Here the question is which of 13 crystals of space group Pm that contain arsenic reaches a density of 4.45 g/cm³, within 0.09 g/cm³. The candidates are calculated with PET-MAD-S 1.6 in UPET, one at a time. The mean atomic mass is already known for every candidate and is listed in the table below.

| candidate | mean atomic mass (u) |
|---|---|
| Al4Sb2AsP | 57.2 |
| In4SbAs2N | 93.1 |
| Al2Ga2As2PN | 48.5 |
| InBSbAs | 80.6 |
| In2BSb2As | 93.1 |
| Al7Ga2InSb6As4 | 73.7 |
| Al7GaAs8 | 53.6 |
| AlGaAsP | 50.7 |
| Al2Ga4SbAs5 | 69.1 |
| Al5Ga3Sb4As4 | 70.7 |
| Zr4GeAs7 | 80.2 |
| Al2AsP | 40.0 |
| Al6In2As5N3 | 50.5 |

The choice is guided by earlier results for crystals of space group Pm that contain arsenic. In these, a higher mean atomic mass mostly comes with a higher density.

For the first candidate, In2BSb2As, the density is 5.83 g/cm³.

This is above the target. A lower mean atomic mass should help. Al5Ga3Sb4As4 has a mean atomic mass of 70.7 u, and its result is 4.51 g/cm³.

With this result the search ends: this crystal is the one that was looked for.